There are 12 candidates, all crystals of the CsCl type. The goal is a volume per atom of 15.71 Å³, with a tolerance of 0.10 Å³. Calculations use PBEsol+D3(BJ)+ATM in GPAW 26.7.0, one crystal at a time.

Each candidate's mean atomic mass is listed below. No calculation is needed for it.

<table>
<tr><th>candidate</th><th>mean atomic mass (u)</th></tr>
<tr><td>AlCu</td><td>45.26</td></tr>
<tr><td>RuSi</td><td>64.58</td></tr>
<tr><td>MnRh</td><td>78.92</td></tr>
<tr><td>TiAl</td><td>37.42</td></tr>
<tr><td>AlPt</td><td>111.03</td></tr>
<tr><td>TiPd</td><td>77.14</td></tr>
<tr><td>AlIr</td><td>109.60</td></tr>
<tr><td>NbRu</td><td>96.99</td></tr>
<tr><td>AlRu</td><td>64.03</td></tr>
<tr><td>AlAu</td><td>111.98</td></tr>
<tr><td>TiAu</td><td>122.42</td></tr>
<tr><td>AlNi</td><td>42.84</td></tr>
</table>

Earlier results for crystals of the CsCl type show a trend. Those with a higher mean atomic mass mostly have a larger volume per atom. This guides the choice.

1. First up: NbRu, with a calculated volume per atom of 15.10 Å³.
2. That is too low. The next candidate has a higher mean atomic mass: AlIr, at 109.60 u. It gives 13.10 Å³.
3. AlIr breaks the rule of thumb. Its result lies further from the target. So the mean atomic mass is not all that counts. Since the value is too low, we picked TiAu, which has a higher mean atomic mass of 122.42 u. The result is 16.27 Å³.
4. Linear estimate for the mean atomic mass: about 120.16 u. Nearest remaining candidate: AlAu, at 111.98 u. Result: 15.65 Å³.

The result matches 15.71 Å³. This crystal is the answer.